### Minimum direct gap of HfSiO4 (I4_1/amd) as a function of strain along [100] under uniaxial stress

At what strain along [100] under uniaxial stress does the minimum direct gap of HfSiO4 (I4_1/amd) equal 7.50 eV to within 0.01 eV? This is determined by HSE06@PBE calculations in GPAW. Before the calculations reported here, each structure was relaxed using PBE. The set of permitted settings is restricted to 0, +1.2, +2.4 and +3.6 %.

The first run, at 0 %, gives 7.65 eV.

An extreme setting was used first and gave a value above the target. The search is thus confined to the settings on the opposite side, of which +2.4 % is taken next. It yields 7.50 eV.

The deviation from 7.50 eV is within the tolerance. The search is complete after two runs.